# Selection of a crystal from films with (10-10) faces by its electron affinity

The question is which of 9 films with (10-10) faces has an electron affinity of 3.366 eV, within 0.080 eV. The electron affinity is calculated with LAK in VASP 6.6.1, one candidate at a time. Before these calculations, all structures were relaxed with PBE. Earlier calculations give the band gap for every candidate. The table lists them.

```
candidate       crystal structure              film  band gap (eV)
Na2LiF3(10-10)              P-3m1            11.0 Å           5.86
SiC(10-10)                 P6_3mc  10.7 Å, H-capped           3.39
ZnS(10-10)               wurtzite            10.0 Å           3.02
LiMgP(10-10)                P-62m            11.3 Å           1.18
Pb6SeS5(10-10)              P-3m1            11.1 Å           1.23
GaN(10-10)               wurtzite            11.2 Å           2.00
AlN(10-10)               wurtzite             5.4 Å           2.98
LuF3(10-10)                 P-3m1            13.4 Å           7.44
AlP(10-10)               wurtzite            10.1 Å           2.46
```

For films with (10-10) faces, earlier results link the band gap to the electron affinity. A larger band gap mostly means a smaller electron affinity. Candidates are chosen accordingly.

1. The first calculation is for GaN(10-10). The result is 3.951 eV.
2. The value lies above the target. So the next candidate should have a larger band gap. ZnS(10-10) is chosen, at 3.02 eV. Its result is 3.365 eV.

This crystal is the one sought. The search ends after two runs.